### Screening crystals that contain antimony for a chosen density

This search covers 10 crystals that contain antimony. The target is a density of 5.382 g/cm³, within 0.040 g/cm³, and each candidate gets its own PBE+D3 run in GPAW 26.7.0. We already have the mean atomic mass for each crystal, listed below.

```
candidate        structure  mean atomic mass (u)
InSb           zinc blende                118.29
MgZnSbI               P3m1                 84.59
Al2In2BiSbAs2         Pmm2                 95.52
Ga3Sb2As              Imm2                 87.94
InSb              wurtzite                118.29
Ga4SbAs2P            I-42m                 72.68
Ga4SbAs3              Amm2                 78.18
Sb2Se3                R-3m                 96.09
BiSb              wurtzite                165.37
In3SbP2               P3m1                 88.03
```

Earlier results show a trend for crystals that contain antimony. A higher mean atomic mass usually comes with a higher density. We choose candidates with this in mind.

The first candidate is In3SbP2. Its density comes out as 5.088 g/cm³. This is too low, so we pick a crystal with a higher mean atomic mass: Sb2Se3, at 96.09 u. It gives 5.889 g/cm³. The value is above the target. We move to a lower mean atomic mass and try Al2In2BiSbAs2 (95.52 u), which gives 5.368 g/cm³. This is the crystal we wanted. We stop here.